For AlAuO2 (R-3m), the task is to tune the pressure until the density is 9.62 g/cm³ to within 0.02 g/cm³. The calculations were done with PBE in VASP 6.6.1. We can only run at 0, 1.5, 3 and 6 GPa, which means the closest match among those is the best we can report.

The first run, at 0 GPa, gives 9.41 g/cm³. As the value is too low and pressure raises the density, the search shifts to 1.5 GPa. That run gave 9.51 g/cm³.

The linear estimate from the last two runs is about 3.1 GPa. I used the nearest available setting, 3 GPa, and got 9.61 g/cm³. Good enough, as it's inside the tolerance, and the search ends there.

Below is the full list of runs, in the same order as they were carried out.

| pressure (GPa) | density (g/cm³) |
|---|---|
| 0 | 9.41 |
| 1.5 | 9.51 |
| 3 | 9.61 |